# Which of the crystals of space group R-3m has the wanted bulk modulus

This search goes through 14 crystals of space group R-3m for a bulk modulus of 101.8 GPa, within 6.0 GPa. PBEsol calculations in GPAW treat one candidate at a time.

The table lists the mean nearest-neighbour distance of each candidate, taken from earlier calculations.

| candidate | mean nearest-neighbour distance (Å) |
|---|---|
| CdPbSe2 | 2.88 |
| Sr2PCl | 3.02 |
| Ca2AsBr | 2.95 |
| MgPd | 2.70 |
| MgPbSe2 | 2.84 |
| TiTaGe2 | 2.57 |
| KNaI2 | 3.30 |
| K4ZnAs2 | 2.89 |
| ZrTaGe2 | 2.63 |
| RbLuTe2 | 3.16 |
| CsRbH2 | 3.01 |
| YInN2 | 2.37 |
| K3Cu3Sb2 | 2.90 |
| MgZnO2 | 2.11 |

Earlier results for crystals of space group R-3m show that those with a larger mean nearest-neighbour distance mostly have a lower bulk modulus. This guides the choice of candidate.

For KNaI2, the first candidate, the bulk modulus comes out as 14.6 GPa. Too low. Next comes MgPbSe2, with a smaller mean nearest-neighbour distance of 2.84 Å. Result: 59.4 GPa. The last two results, joined by a straight line, reach the target at a mean nearest-neighbour distance of about 2.40 Å. Of those left, YInN2 (2.37 Å) is closest. It gives 174.4 GPa. A straight line through the last two results puts the target at a mean nearest-neighbour distance of about 2.67 Å. MgPd comes nearest among those left, at 2.70 Å, and gives 100.2 GPa. A match. Search finished after four runs.